## Search over biaxial strain in the (100) plane for the mean nearest-neighbour distance of KMgAs (P4/nmm)

At which biaxial strain in the (100) plane does KMgAs (P4/nmm) reach a mean nearest-neighbour distance of 2.873 Å, within 0.004 Å? Runs with PET-OMAD-S in UPET 0.3.1 answer this. The available settings are -3, -1.5, 0, +1.5 and +3 %, and no others can be run.

Starting at 0 %: 2.954 Å. As stretching a crystal usually moves its atoms apart, a value that is too high calls for a step toward −1.5 %. That run gives 2.918 Å. Drawing a line through the last two results gives about −3.4 %. At −3 % the result is 2.874 Å. This result is close enough to 2.873 Å, and the search ends.

Runs so far, in the order they were carried out:

| strain (%) | mean nearest-neighbour distance (Å) |
|---|---|
| 0 | 2.954 |
| −1.5 | 2.918 |
| −3 | 2.874 |